Finding a target elastic constant C33 among crystals that contain silver

Goal: among 17 crystals that contain silver, one with an elastic constant C33 of 101.7 GPa, within 4.0 GPa. I run PET-MAD-S 1.6 in UPET on the candidates one after the other. Listing the formation energy of each candidate, taken from calculations done before:

<table>
<tr><th>candidate</th><th>structure</th><th>formation energy (eV/atom)</th></tr>
<tr><td>Li3AgSe2</td><td>R-3m</td><td>-0.88</td></tr>
<tr><td>Ti2AlAg</td><td>P3m1</td><td>-0.05</td></tr>
<tr><td>Ag3SI</td><td>R3</td><td>-0.23</td></tr>
<tr><td>AlCuAg2</td><td>I-4m2</td><td>-0.01</td></tr>
<tr><td>La2MgTlAg4</td><td>P4/mmm</td><td>-0.27</td></tr>
<tr><td>BaAg4SbP</td><td>R3m</td><td>-0.36</td></tr>
<tr><td>Rb2AgSbI6</td><td>P4/mmm</td><td>-1.02</td></tr>
<tr><td>LiAl2AgTe4</td><td>I-4</td><td>-0.67</td></tr>
<tr><td>Ag3SCl</td><td>R3</td><td>-0.32</td></tr>
<tr><td>Cu2AgAu</td><td>I4/mmm</td><td>0.02</td></tr>
<tr><td>InAg2Sn</td><td>P-6m2</td><td>0.08</td></tr>
<tr><td>Cu2AgAsSe4</td><td>I-42m</td><td>-0.17</td></tr>
<tr><td>AlGaAg2Se4</td><td>I-4</td><td>-0.64</td></tr>
<tr><td>LiLa2MgAg4</td><td>P4/mmm</td><td>-0.22</td></tr>
<tr><td>LiIn2Ag2</td><td>R-3m</td><td>-0.15</td></tr>
<tr><td>CsAgClF</td><td>P4/mmm</td><td>-1.47</td></tr>
<tr><td>Rb5AgSe3</td><td>P-62m</td><td>-1.00</td></tr>
</table>

Earlier results for crystals that contain silver show that those with a higher formation energy mostly have a higher elastic constant C33. I use this to choose the next candidate.

Candidate 1 is Rb2AgSbI6. Result: 26.2 GPa. Below target. Next candidate: La2MgTlAg4, formation energy -0.27 eV/atom, which is higher. It gives 66.3 GPa. That is too low, so next is a crystal with a higher formation energy: InAg2Sn, at 0.08 eV/atom. It gives 102.3 GPa. Good enough: this crystal meets the target, and it took three runs.